### Finding the share of P replaced by N that gives GaP (wurtzite) the wanted lattice parameter c

Task: find the share of P replaced by N at which the lattice parameter c of GaP (wurtzite) reaches 5.564 Å, within 0.060 Å. We answer this with PBE calculations in the unnamed plane-wave code. Pick the setting from this list: 0, 16.7, 66.7, 83.3 and 100 %. Other values cannot be run.

We start at 16.7 %. The result is 6.194 Å. The value is too high. We do not yet know the direction. A second run at 66.7 % gives 5.595 Å. The result is within the tolerance. The search is done.